### A search of crystals of space group P-3m1 by longitudinal speed of sound

There are 12 crystals of space group P-3m1 to choose from. The target is a longitudinal speed of sound of 3.208 km/s, with a tolerance of 0.100 km/s. The candidates are calculated one after another with PET-OMat-S in UPET 0.3.1.

Earlier calculations provide the volume per atom of all candidates. These values are listed below.

```
candidate	volume per atom (Å³)
MnFe2	11.2
NbAl2Ru3	14.4
Co2PdSi6	13.9
CoIr2Ru3	13.7
CuAgSb2	22.2
NaIrS2	18.4
Sn3TeSe2	29.4
Ti3MoSi2	14.9
MgPb2Te2Se	30.6
Hg2PdPt3Te6	25.5
AlFe2Co3	11.6
Cs2MgTiBr6	34.9
```

Earlier results for crystals of space group P-3m1 show a trend. Those with a larger volume per atom mostly have a lower longitudinal speed of sound. We use this to guide the choice.

The first crystal to be calculated is CoIr2Ru3. It gives 5.848 km/s. The value lies above the target. A crystal with a larger volume per atom is therefore next. This is Sn3TeSe2, at 29.4 Å³. The result is 3.520 km/s. The last two results define a straight line. On this line, the target lies at a volume per atom of about 31.5 Å³. The next candidate is MgPb2Te2Se, with 30.6 Å³. It gives 3.183 km/s. This crystal meets the target. No further candidates need to be checked.